The density of states near the Fermi level of Cr2GaAuO4 (C2/m) is to reach 0.20 states/eV per atom within 0.01 states/eV per atom. The biaxial strain in the (001) plane needed is found by calculations with PBEsol in the unnamed code. Runs are possible only at -2, -1, 0, +1 and +2 %.

First run at -2 % gives 0.18 states/eV per atom.

With the value from the extreme setting too low, the search moves inward to -1 %, which gives 0.20 states/eV per atom. That matches 0.20 states/eV per atom within tolerance, and the search stops here, after two runs.